The task is to find, among 12 crystals that contain titanium, one with a formation energy of −2.7353 eV/atom, within 0.1000 eV/atom. Candidates are calculated one after another with r2SCAN in the unnamed plane-wave code. The volume per atom of each candidate is known from earlier calculations and is listed in the table below.

| candidate | structure | volume per atom (Å³) |
|---|---|---|
| TiTa2NbGe4 | I-4m2 | 17.76 |
| Zr2Hf4TiIrSi8 | Pm | 16.42 |
| CaTi2PbSO5 | Amm2 | 14.77 |
| La2TiRuO6 | P4/mmm | 12.31 |
| Ti2SiGeO8 | Immm | 9.48 |
| TiNiSi2Ge2 | C2 | 14.36 |
| TiVGe2 | P4/mmm | 16.40 |
| KTi2BiO6 | P4/mmm | 11.82 |
| TiAl3 | Pmm2 | 15.95 |
| TiWCN | P4/mmm | 9.99 |
| TiAgRuW | P4mm | 15.90 |
| HfTiWSi6 | P2 | 14.36 |

The choice is guided by earlier results for crystals that contain titanium, in which a larger volume per atom mostly goes with a higher formation energy.

First, HfTiWSi6 is calculated, with a result of −0.4222 eV/atom. The result is too high. Going to a smaller volume per atom leads us to Ti2SiGeO8 (volume per atom 9.48 Å³), with a result of −2.7949 eV/atom. The result is within the tolerance, so this is the crystal we were looking for.